## A screen of crystals of four elements for a target minimum direct gap

The target is a minimum direct gap of 5.0 eV, within 0.2 eV. The candidates are 13 crystals of four elements. One candidate at a time is calculated with G0W0@PBEsol in VASP 6.6.1. The structures used here come from an earlier relaxation with PBE. For each candidate, the mean atomic mass is known in advance:

```
candidate   structure  mean atomic mass (u)
AlIn2As2P          Cm                 72.91
AlGaCu2O4       P-3m1                 35.97
KLaTi2O6         Amm2                 36.97
ScInCu2O4       P-3m1                 43.86
ZrTiSn2O6        P4mm                 47.25
HfMoH2O6          R-3                 37.24
Zr2NiPtSn2        R3m                112.27
ScTaPd2Pb2        R3m                142.19
CsRbGeF6        F-43m                 45.00
SiGe3N4O2          P1                 33.40
Zr2HfSiO8        Pmm2                 43.08
CaTiSeO2         P3m1                 39.78
BaZnPF         P4/nmm                 63.17
```

For crystals of four elements, the mean atomic mass and the minimum direct gap tend to move in opposite directions. A higher mean atomic mass usually means a smaller minimum direct gap. The search uses this pattern.

The calculation for ZrTiSn2O6 comes first. Its minimum direct gap is 3.3 eV. The target is higher. Hence AlGaCu2O4 is tried, whose mean atomic mass is lower at 35.97 u. Its value is 3.3 eV. A result that is too low calls for a lower mean atomic mass. The candidate SiGe3N4O2 has 33.40 u. It yields 5.1 eV. This result meets the target of 5.0 eV. The search ends with this crystal.